Target: a minimum direct gap of 0.994 eV, within 0.040 eV, among 9 films with (100) faces that contain selenium. Each candidate is calculated with PBE in VASP, one after the other. The table below collects the mean nearest-neighbour distance of all candidates, as obtained in earlier calculations.

\begin{tabular}{lrrr}
\hline
candidate & crystal structure & film & mean nearest-neighbour distance (Å) \\
\hline
MgZn4Te4Se(100) & Imm2 & 6.5 Å & 2.60 \\
Cd3Se2S(100) & Imm2 & 8.6 Å & 2.56 \\
Zn5TeSeS3(100) & Imm2 & 4.0 Å & 2.32 \\
Sr3Cd3Ge3Te8Se4(100) & – & 13 Å, Se at the surface & 2.70 \\
ZnHg2Te2Se(100) & I-4m2 & 9.0 Å & 2.66 \\
Zn4CdSe5(100) & I-4m2 & 8.2 Å & 2.46 \\
Pb5Te4Se(100) & C2/m & 19.8 Å & 3.09 \\
Te5Se(100) & P2 & 11.6 Å & 2.71 \\
Cd3TeSeS(100) & Imm2 & 4.4 Å & 2.58 \\
\hline
\end{tabular}

The choice of candidate follows a trend from earlier results for films with (100) faces that contain selenium: where the mean nearest-neighbour distance is larger, the minimum direct gap is mostly smaller.

The search starts with Cd3TeSeS(100), which gives 1.614 eV. With the value too high, Te5Se(100) follows, with a larger mean nearest-neighbour distance of 2.71 Å. It yields 0.530 eV. The last two results define a straight line that meets the target at a mean nearest-neighbour distance of about 2.65 Å. The nearest remaining candidate, ZnHg2Te2Se(100) at 2.66 Å, yields 0.670 eV. The result is too low, so the next candidate has a smaller mean nearest-neighbour distance: MgZn4Te4Se(100), with 2.60 Å. It gives 1.400 eV. The search ends without a match. Based on the results so far and the rule that guided the search, the wanted crystal should have a mean nearest-neighbour distance between 2.60 Å and 2.66 Å, but none of the untried candidates falls in this range. The closest result came from ZnHg2Te2Se(100), with 0.670 eV.